The search covers 13 crystals of space group R3m that contain oxygen and seeks a band gap of 4.373 eV, within 0.200 eV. The band gap of each candidate is calculated separately with GLLB-SC in GPAW 26.7.0. The crystal structures used in these calculations had previously been relaxed with r2SCAN.

The table below lists each candidate together with its mean atomic mass, which is known beforehand.

```
candidate  mean atomic mass (u)
WSiSn2O8                  48.11
ZrHfPb2O6                 78.01
LiCNO                     12.24
KClO3                     24.51
RbBrO3                    42.67
Rb2IBrO6                  47.37
RbIO3                     52.07
Ba3AsPO8                  49.68
AgCNO                     37.47
NaCNO                     16.25
ScGe3H3O6                 27.84
RbClO3                    33.78
KBrO3                     33.40
```

Among crystals of space group R3m that contain oxygen, a higher mean atomic mass mostly goes with a smaller value of band gap, according to earlier results. The search makes use of this.

First, RbBrO3 is calculated, giving a band gap of 6.102 eV.

This result is too high, so the next candidate has a higher mean atomic mass: RbIO3, with 52.07 u. It gives 4.453 eV.

This crystal fulfils the condition, which concludes the search.